# Identification of a crystal with a specified electron affinity among films with (001) faces

The search concerns which of 8 films with (001) faces has an electron affinity of 4.526 eV to within 0.200 eV. Candidates are evaluated one by one using vdW-DF-cx in SIESTA. The crystal structures had been relaxed beforehand with PBEsol. Earlier calculations provide the band gap of every candidate, and these values are collected below.

```
candidate     crystal structure    film  band gap (eV)
Al4GeO8(001)               C2/m  15.1 Å           1.94
ZrTiO4(001)                P2_1  10.1 Å           2.69
Ba2ZrO4(001)             I4/mmm   6.7 Å           2.77
HfO2(001)                  Pbca   5.0 Å           3.21
RbCl(001)             rock salt   6.5 Å           5.46
La2O3(001)                P-3m1  12.1 Å           4.02
RhAsTe(001)               P2_13   6.2 Å           0.34
ZrGeO4(001)              I4_1/a   5.3 Å           3.70
```

Among films with (001) faces, a smaller electron affinity has mostly been found together with a larger band gap in earlier work. The selection is guided accordingly.

A value of 0.391 eV is obtained for Ba2ZrO4(001), the first candidate. As the result is too low, RhAsTe(001) is calculated next, its band gap of 0.34 eV being smaller. It yields 4.461 eV. The target of 4.526 eV is thus met by this crystal, and no further candidates were examined.